Candidates are calculated one after another until one has a mean nearest-neighbour distance of 1.90 Å, within 0.06 Å. The pool holds 13 crystals of space group Pbam. The method is PBEsol in Quantum ESPRESSO.

The table gives the known mean atomic mass for every candidate.

| candidate | mean atomic mass (u) |
|---|---|
| RbTe | 106.5 |
| Ta2O5 | 63.1 |
| PbZrO3 | 69.3 |
| K4PbI6 | 102.3 |
| Nb2O5 | 38.0 |
| Ba2PbO4 | 78.0 |
| Cs2HgSe2 | 124.9 |
| Na2MnCl4 | 34.7 |
| In4PbI6 | 129.8 |
| K5AuI2O2 | 67.8 |
| Nb2Pd3Se8 | 87.4 |
| Tl4PbI6 | 162.4 |
| Ca2SnO4 | 37.6 |

Earlier results for crystals of space group Pbam show a trend. Those with a higher mean atomic mass mostly have a larger mean nearest-neighbour distance. This guides the choice of candidate.

The calculation for Ba2PbO4 comes first. Its mean nearest-neighbour distance is 2.33 Å. The target is lower. Hence Nb2O5 is tried, whose mean atomic mass is lower at 38.0 u. Its value is 1.85 Å. This crystal is the one that was looked for.